Which of 8 crystals that contain lead has a band gap of 0.8 eV, within 0.1 eV? To find out, we run LDA calculations in SIESTA 5.4.2, one candidate per run. One thing to keep in mind is that the structures were relaxed beforehand with a different method, r2SCAN. For every candidate, we already know the mean atomic mass, listed here:

| candidate | mean atomic mass (u) |
|---|---|
| GaPt6Pb (P4/mmm) | 180.9 |
| Cs2GePbO4 (C2) | 76.2 |
| Zn5PbSe6 (P3m1) | 84.0 |
| AgAuPb3 (C2) | 185.3 |
| CdPbTeSe (R3m) | 131.5 |
| Si5Sn3Pb6 (R3m) | 124.3 |
| CaHf2PbO6 (Amm2) | 70.0 |
| CaSn2PbO6 (P4/mmm) | 58.1 |

Going by earlier results for crystals that contain lead, those whose mean atomic mass is higher mostly have a band gap that is smaller. That steers the next pick. The first candidate is CaHf2PbO6, and it gives 3.2 eV. That is too high, so a crystal with a higher mean atomic mass comes next: GaPt6Pb, with a mean atomic mass of 180.9 u. It gives 0.0 eV. This undershoots. The search turns to CdPbTeSe, whose mean atomic mass is lower at 131.5 u. The result is 0.8 eV. Here we have it: this crystal is the one we wanted.